Among 14 crystals that contain cobalt, we look for one whose maximum zone-centre phonon frequency without LO shift is 607 cm⁻¹, to within 8 cm⁻¹. Each candidate is calculated in turn with SevenNet-l3i5, using SevenNet. For each candidate, the mean nearest-neighbour distance is already known from previous calculations, and the table below gathers them.

| candidate | mean nearest-neighbour distance (Å) |
|---|---|
| Co4NiGe10 (I4/mmm) | 2.43 |
| ZrCo3 (Cu3Au type) | 2.65 |
| TiCoAuMo (P4mm) | 2.63 |
| Co2NiMoSi8 (R3m) | 2.32 |
| Al4CoNiAg2 (I4mm) | 2.57 |
| Co2NiRh (P3m1) | 2.47 |
| CoNiIrSi6 (Imm2) | 2.34 |
| Al3Co2Ag2 (Cm) | 2.46 |
| Mn2CoPd (P4/mmm) | 2.55 |
| Zr2CoCu (Pm) | 2.68 |
| CoRhIr2 (C2/m) | 2.65 |
| CoNi3Si3Ge (Pm) | 2.30 |
| Co5Pd (P-6m2) | 2.48 |
| Mg2CoGeO4 (R3m) | 2.13 |

The choice is guided by what earlier results show for crystals that contain cobalt: a larger mean nearest-neighbour distance usually comes with a lower maximum zone-centre phonon frequency without LO shift.

For ZrCo3, the first candidate, the calculation gives a maximum zone-centre phonon frequency without LO shift of 235 cm⁻¹.

This is too low, so the next candidate should have a smaller mean nearest-neighbour distance: Mg2CoGeO4, with a mean nearest-neighbour distance of 2.13 Å. It gives 610 cm⁻¹.

Its result lies within the tolerance of the target, so this is the crystal sought, found after two runs.